Task: find the pressure at which the band gap of NaCl (rock salt) reached 7.26 eV, within 0.05 eV. Calculations were run with HSE06@PBE in GPAW. The crystal structures had been relaxed with PBEsol before these calculations. Settings available for the runs: 0, 2, 4, 6 and 8 GPa. Nothing in between could be run.

Started at 4 GPa. Result: 7.02 eV. Since the value was too low and one run gave no direction, the next run was placed at 6 GPa. Result: 7.24 eV. That met the target within the tolerance. The search was closed after two runs.